Which of 9 crystals of space group P-3m1 has a band gap of 2.246 eV, within 0.090 eV, is determined by calculating the band gap for one candidate at a time with revTPSS in VASP. The crystal structures had been relaxed beforehand with r2SCAN.

For every candidate, the mean atomic mass is available in advance, as listed here.

```json
[
  {"candidate": "In2Au2Pd", "mean atomic mass (u)": 146.0},
  {"candidate": "BaCd2Sb2", "mean atomic mass (u)": 121.1},
  {"candidate": "Fe3Co2Pd", "mean atomic mass (u)": 65.3},
  {"candidate": "In2AgAu2", "mean atomic mass (u)": 146.3},
  {"candidate": "Ba3HfTi2O9", "mean atomic mass (u)": 55.3},
  {"candidate": "ScGa2InO6", "mean atomic mass (u)": 39.5},
  {"candidate": "BaCd2P2", "mean atomic mass (u)": 84.8},
  {"candidate": "BaCd2As2", "mean atomic mass (u)": 102.4},
  {"candidate": "YGa5N6", "mean atomic mass (u)": 43.5}
]
```

Among crystals of space group P-3m1, a higher mean atomic mass has mostly gone with a smaller band gap in earlier results. The choice of candidate is guided by this. The search starts with In2AgAu2, which gives 0.000 eV. With the result too low, YGa5N6 is calculated next, as its mean atomic mass of 43.5 u is lower. The value obtained is 0.607 eV. As the last value lies below the target, ScGa2InO6, with a lower mean atomic mass of 39.5 u, follows. It yields 2.275 eV. This is the crystal that was looked for. The search is concluded after three runs.